A crystal with a mean nearest-neighbour distance of 2.6262 Å, within a tolerance of 0.0300 Å, is sought among 8 crystals of space group Pm. Calculations are performed one crystal at a time, with PBEsol in GPAW 26.7.0.

The candidates and their previously known mean atomic masses are as follows.

```
candidate      mean atomic mass (u)
Zr2TiNbSi4                     54.4
HfTi3Si3Ge                     59.9
ZrHf2CN2                       81.4
ZrHf2Ti3Al2Ni                  78.3
Si5GeSnC5                      32.7
InAg9AuBi                     124.3
Ti3WSi2Ge2                     66.1
Si8GeSnC10                     26.8
```

For crystals of space group Pm, earlier results indicate that the mean nearest-neighbour distance is mostly larger where the mean atomic mass is higher. The candidates are chosen on this basis.

The search begins with HfTi3Si3Ge, giving 2.5193 Å.

Being below the target, the result points to a higher mean atomic mass. For Ti3WSi2Ge2 (mean atomic mass 66.1 u), the calculation gave 2.6292 Å.

The target of 2.6262 Å is thereby met within the tolerance, and this crystal is identified as the one sought.